We search 10 crystals that contain arsenic for one with a bulk modulus of 78 GPa to within 1 GPa, running PBE+D3(BJ) calculations in CP2K one candidate at a time.

The table below lists the mean nearest-neighbour distance for every candidate, taken from earlier calculations.

```
candidate,structure,mean nearest-neighbour distance (Å)
In4As3P,P-43m,2.61
In3As2N,I-4m2,2.45
Al5As3P2,R3m,2.40
Al2AsP,Pmn2_1,2.38
Ga3Sb2As,Imm2,2.54
Al3As2P,I-4m2,2.42
AlGaSbAs,Pmm2,2.53
CdSnAs2,I-42d,2.65
Cd2AsCl,R3m,2.63
Al2SbAs,R3m,2.52
```

In earlier results for crystals that contain arsenic, mean nearest-neighbour distance and bulk modulus mostly move in opposite directions: a larger mean nearest-neighbour distance tends to mean a lower bulk modulus. The search begins with Cd2AsCl, which gives 30 GPa. Too low. We move to Al2AsP, whose mean nearest-neighbour distance is smaller at 2.38 Å, and get 80 GPa. The last two results, joined by a straight line, call for a mean nearest-neighbour distance of about 2.39 Å. We take Al5As3P2, the nearest remaining match at 2.40 Å, and get 78 GPa. That matches the target of 78 GPa, so this is the crystal we were looking for, found after three runs.